### Finding the biaxial strain in the (0001) plane that gives SnC (P6_3mc) a chosen volume per atom

Goal: find the biaxial strain in the (0001) plane at which the volume per atom of SnC (P6_3mc) equals 16.902 Å³ to within 0.030 Å³. Method: SevenNet-0 calculations in SevenNet 0.13.0. For this question, the set of allowed settings is fixed: 0, +1, +2 and +3 %.

The first run, at +3 %, gives 17.107 Å³. The next run uses +1 % and gives 16.657 Å³. This choice follows from two facts: the value so far is too high, and stretching a crystal usually gives it more volume.

A straight line through the last two runs reaches the target at about +2.1 %. The nearest available setting is +2 %, and it gives 16.881 Å³. No further runs are needed, because this value is within the tolerance. In total, the search took three runs.